We look for a crystal with a density of states near the Fermi level of 0.29 states/eV per atom, allowing 0.02 states/eV per atom, among 13 crystals of three elements. One candidate at a time is calculated with MS1 in VASP. The following table collects the mean nearest-neighbour distance of the candidates from earlier calculations.

| candidate | mean nearest-neighbour distance (Å) |
|---|---|
| SiSnP2 (I-42d) | 2.40 |
| VCo2Si2 (I4/mmm) | 2.30 |
| TaNbRh6 (P4/mmm) | 2.72 |
| TaRh6Mo (P-6m2) | 2.69 |
| Ti2GaMo (P4/mmm) | 2.73 |
| Al3Rh2Ru (P4/mmm) | 2.56 |
| Al2CuIr (Heusler) | 2.58 |
| Al2RhRu (Heusler) | 2.58 |
| GeSnAs2 (I-42d) | 2.56 |
| Ti2AlMo (P4/mmm) | 2.73 |
| Al3Ni2Ru (P4/mmm) | 2.51 |
| Al2CoIr (Heusler) | 2.53 |
| Al3Co2Ru (P4/mmm) | 2.49 |

For crystals of three elements, previous results suggest a simple guide: where the mean nearest-neighbour distance is larger, the density of states near the Fermi level is mostly higher as well. The candidates are picked with this in mind.

We begin with Al2CuIr. Its density of states near the Fermi level comes out as 0.35 states/eV per atom.

Because this is too high, we try Al2CoIr, which has a smaller mean nearest-neighbour distance (2.53 Å), and obtain 0.42 states/eV per atom.

Contrary to the rule of thumb, Al2CoIr takes the value further from the target. Clearly the mean nearest-neighbour distance is not the only factor, and we go on. Since the result lies above the target, we turn to a crystal with a smaller mean nearest-neighbour distance. This is SiSnP2, at 2.40 Å, and it gives 0.08 states/eV per atom.

A linear estimate through the last two results gives a mean nearest-neighbour distance of about 2.48 Å. Next is Al3Co2Ru, with 2.49 Å, the closest among the remaining candidates. The result is 0.27 states/eV per atom.

That is within the tolerance of the target, and this crystal is the one we wanted.